Using PW91 in VASP, we searched for the pressure giving a volume per atom of 12.681 Å³ for CoSi2 (fluorite), to within 0.040 Å³. Only the settings 0, 3, 6 and 12 GPa were accessible to the calculations.

A first run at 0 GPa gave 12.870 Å³. Because pressure lowers the volume per atom, and the value so far was too high, we moved to 6 GPa. It gave 12.470 Å³.

From a straight line through the last two points, the target lay at about 2.8 GPa. The run at 3 GPa, the nearest setting, gave 12.662 Å³. It was within the tolerance, so the search stopped there.